The task is to find the isotropic strain that gives KTaO3 (cubic perovskite) a band gap of 2.13 eV, to within 0.01 eV. The band gap is calculated with LDA in the unnamed code. The available runs are limited to -3, -2.4, -1.8, -1.2, -0.6 and 0 %.

The first run, at -0.6 %, gives 2.17 eV.

The value exceeds the target. To learn the direction, we try -2.4 %, which gives 2.27 eV.

A straight line through the last two runs reaches the target at about +0.12 %. The nearest available setting is 0 %, and it gives 2.13 eV.

This meets the target of 2.13 eV. The setting is 0 %, with a value of 2.13 eV, found after three runs.